At which biaxial strain in the (110) plane does the volume per atom of Si5Ge (I-4m2) reach 20.125 Å³, within 0.020 Å³? Calculations with Tersoff in LAMMPS 22 Jul 2025 answer this. The data set covers -1.5, -1, -0.5 and 0 % and no other settings.

The search begins at 0 %, with a result of 20.436 Å³.

Because stretching a crystal usually gives it more volume, a value that is too high calls for a move to -1 %. The run with -1 % gives 20.226 Å³.

Drawing a straight line through the last two results puts the target near -1.48 %. The closest setting we can use is -1.5 %. The result is 20.121 Å³.

This is within the tolerance. The search ends here.